**Which of the crystals that contain niobium has the wanted shear modulus**

Which of 9 crystals that contain niobium has a shear modulus of 153 GPa, within 5 GPa? The shear modulus is calculated with PET-MAD-S 1.6 in UPET, one candidate at a time. The table lists the formation energy of each candidate from earlier calculations.

| candidate | formation energy (eV/atom) |
|---|---|
| TiNbAl6 (P4/mmm) | -0.45 |
| ZrTa2Nb3N6 (Cm) | -1.43 |
| TaNbPd2 (Pccm) | -0.36 |
| HfNb2V2N5 (R3m) | -1.31 |
| Ti2NbMoC4 (P2/m) | -0.72 |
| TiTa2NbC4 (P2/m) | -0.83 |
| NbW3 (Ama2) | 0.07 |
| TiNbCN (I-4m2) | -1.26 |
| LiNbP2 (R-3m) | -0.69 |

Earlier results for crystals that contain niobium show that a higher formation energy mostly goes with a lower shear modulus. This guides the choice among these candidates.

We start with TaNbPd2, which gives 46 GPa. Below target. We move to a lower formation energy and calculate ZrTa2Nb3N6, at -1.43 eV/atom. This gives 180 GPa. Drawing a straight line through the last two points gives a formation energy near -1.21 eV/atom. TiNbCN, at -1.26 eV/atom, is the nearest remaining choice. It yields 156 GPa. The result matches the target within the tolerance. The search ends with this crystal after three runs.